This section finds the shear strain between [100] and [001] that gives Pt2Si (I4/mmm) a Fermi velocity of 10.506 ×10⁵ m/s. The tolerance is 0.009 ×10⁵ m/s. WC calculations in FLEUR MaX-R8.1 are used. The geometries used here come from a prior PBEsol relaxation. The choice of setting is limited to 0, +1.12, +2.25 and +3.38 %.

At +2.25 %, the first run gives 10.478 ×10⁵ m/s. This lies below the target. A second setting, +3.38 %, is tried to find the direction. The result is 10.437 ×10⁵ m/s. A straight line through the last two runs reaches the target at about +1.5 %. The nearest available setting is +1.12 %. It gives 10.523 ×10⁵ m/s. Between +1.12 % and +2.25 % there is no further setting to try. Their results enclose 10.506 ×10⁵ m/s, yet neither is within the tolerance. The closer one is +1.12 %, at 10.523 ×10⁵ m/s. A linear estimate places the target near +1.5 %.